Which of 13 crystals of four elements has a shear modulus of 16 GPa, within 2 GPa? The shear modulus is calculated with CHGNet 0.3.0 in the chgnet package, one candidate at a time.

The following values of volume per atom come from earlier calculations on the candidates.

| candidate | structure | volume per atom (Å³) |
|---|---|---|
| K4ZrCO6 | Imm2 | 18.564 |
| HfTi2TaO8 | Cmmm | 11.608 |
| Ti2CdNiO6 | R3 | 11.230 |
| FeRuBi2O6 | R3 | 13.075 |
| ScFe2BiO6 | R3 | 12.143 |
| Ca2VGeO6 | P4/mmm | 11.163 |
| La2ScFeO6 | P4/mmm | 12.960 |
| CoCuRh4O8 | F-43m | 11.448 |
| Li2TiMoO6 | R3 | 10.977 |
| SrTiFe2O6 | P4/mmm | 11.208 |
| K2NaInF6 | Fm-3m | 16.620 |
| VIn2PO8 | Amm2 | 13.398 |
| AlCoAgO3 | Imm2 | 11.734 |

In earlier results for crystals of four elements, those whose volume per atom is larger mostly have a lower shear modulus. The selection follows this rule, restricted to crystals of four elements.

ScFe2BiO6 comes first and gives 40 GPa. The next candidate, VIn2PO8, has a larger volume per atom of 13.398 Å³ and gives 27 GPa. Above target, so a larger volume per atom is needed. K2NaInF6, at 16.620 Å³, gives 16 GPa. This crystal is the one sought, and the search ends after three runs.